A crystal with a set maximum zone-centre phonon frequency without LO shift, sought among crystals of space group P-6m2 that contain selenium

Among 13 crystals of space group P-6m2 that contain selenium, we seek one with a maximum zone-centre phonon frequency without LO shift of 326.1 cm⁻¹ (within 10.0 cm⁻¹). Candidates are calculated singly, with PBE in VASP 6.6.1, until one meets this. For each candidate, the mean nearest-neighbour distance is already known from previous calculations. These values are collected below.

\begin{tabular}{lr}
\hline
candidate & mean nearest-neighbour distance (Å) \\
\hline
TaPbSe2 & 2.7296 \\
Ta2SeC & 2.3924 \\
La2Se2S & 2.9233 \\
Pd2TeSe & 2.7411 \\
Ca3Se2S & 2.9416 \\
Sr3Se2S & 3.1000 \\
Mg3Se2S & 2.7024 \\
Ba3Se2S & 3.2895 \\
ZrTaSe2 & 2.6306 \\
AlGaIn2Se6 & 2.6059 \\
YHSe & 2.4660 \\
Y2MgSe4 & 2.6558 \\
Y2Te2Se & 2.9539 \\
\hline
\end{tabular}

Earlier results for crystals of space group P-6m2 that contain selenium show that those with a larger mean nearest-neighbour distance mostly have a lower maximum zone-centre phonon frequency without LO shift. This guides the choice of the next candidate.

First, ZrTaSe2 is calculated, giving 280.9 cm⁻¹. That is too low, so the next candidate is a crystal with a smaller mean nearest-neighbour distance: AlGaIn2Se6, whose mean nearest-neighbour distance is 2.6059 Å. It gives 330.6 cm⁻¹. That matches the target, 326.1 cm⁻¹, and the search ends here.